At which biaxial strain in the (001) plane does the density of AlSb (zinc blende) reach 4.36 g/cm³, to within 0.01 g/cm³? Calculations with LDA in VASP can answer that. Here the choice is restricted: a run can be set up at -1.5, 0, +1.5 and +3 %, but nowhere else.

To begin with, a calculation at 0 % yields 4.29 g/cm³. The result so far is too low, and physics points the way: stretching a crystal usually lowers its density. Moving accordingly to -1.5 % gives 4.36 g/cm³. That meets the target: at -1.5 %, the value is 4.36 g/cm³, after two runs in all.